Problem: from 9 niobium vacancies, find a crystal with a defect formation energy of 5.67 eV (tolerance 0.10 eV). The defect formation energy is computed with PBE+D3(BJ) in GPAW 26.7.0 for one candidate at a time. For each candidate, the table lists the outward shift of the neighbours obtained in earlier calculations.

```
candidate  crystal structure                                               defect  mean outward shift of neighbours (Å)
Nb2Se3S                 P3m1  Nb vacancy (next to 3 S and 3 Se), cell of 23 atoms                                 0.057
NbMoSe2S2              P-6m2                         Nb vacancy, cell of 23 atoms                                 0.046
TaNbSe3S                P3m1                         Nb vacancy, cell of 23 atoms                                 0.016
NbS2                P6_3/mmc                         Nb vacancy, cell of 23 atoms                                 0.011
TaNbTe2S2              P-6m2                         Nb vacancy, cell of 23 atoms                                -0.045
NbVSe4                 P-6m2                         Nb vacancy, cell of 23 atoms                                -0.023
NbS2Cl2                 C2/m                         Nb vacancy, cell of 29 atoms                                -0.011
NbWSe2S2               P-6m2                         Nb vacancy, cell of 23 atoms                                -0.017
NbWSe4                  Pmmn                         Nb vacancy, cell of 23 atoms                                -0.003
```

Among niobium vacancies, earlier results show a common trend: the larger the outward shift of the neighbours, the higher the defect formation energy, in most cases. This trend directs the search.

We start with the Nb vacancy in TaNbTe2S2, which gives 2.00 eV. A candidate with a larger outward shift of the neighbours should bring the value up. The next one is the Nb vacancy in NbMoSe2S2, whose outward shift of the neighbours is 0.046 Å, and it gives 5.92 eV. Since the value exceeds the target, we turn to a crystal with a smaller outward shift of the neighbours, the Nb vacancy in TaNbSe3S (0.016 Å). Its result is 4.98 eV. The search ends here without a result. According to the results so far and the rule that guided the search, the outward shift of the neighbours of the wanted crystal should lie in the interval from 0.016 Å to 0.046 Å. No untried candidate has an outward shift of the neighbours in that interval. The closest value, 5.92 eV, belongs to the Nb vacancy in NbMoSe2S2.